# Target net spin moment per atom among crystals of space group P-3m1

This section searches 10 crystals of space group P-3m1 for a net spin moment per atom of 0.608 μB ± 0.030 μB. Calculations use LDA (VWN) in FLEUR, one candidate at a time. Input structures: relaxed with PBEsol.

Values of the density of states near the Fermi level, known from earlier calculations, are:

| candidate | DOS within 0.2 eV of the Fermi level (states/eV per atom) |
|---|---|
| CdCu2SnO4 | 0.55 |
| CoCu | 0.63 |
| MnAg2N2 | 0.45 |
| CoCuPd | 0.95 |
| ZrCrN2 | 0.45 |
| CaMn2Sb2 | 1.15 |
| CoIr | 1.01 |
| CoNiPd | 1.26 |
| Ta2CrC3 | 0.50 |
| Ti2CrN3 | 0.52 |

In earlier results for crystals of space group P-3m1, density of states near the Fermi level and net spin moment per atom mostly rise together: a higher density of states near the Fermi level means a larger net spin moment per atom. This informs which candidate is tried.

Candidate 1: MnAg2N2, result 0.460 μB. The result falls short of the target. The next choice, CdCu2SnO4, has a higher density of states near the Fermi level of 0.55 states/eV per atom and gives 0.000 μB. For CdCu2SnO4, the deviation from the target increased despite the trend in density of states near the Fermi level. The rule of thumb does not hold in every case. Since the value is below the target, CaMn2Sb2 is chosen for its higher density of states near the Fermi level (1.15 states/eV per atom). Result: 1.133 μB. Fitting a straight line to the last two points gives a density of states near the Fermi level of about 0.87 states/eV per atom. CoCuPd, at 0.95 states/eV per atom, is the nearest match left. It yields 0.612 μB. This crystal is the one that was looked for.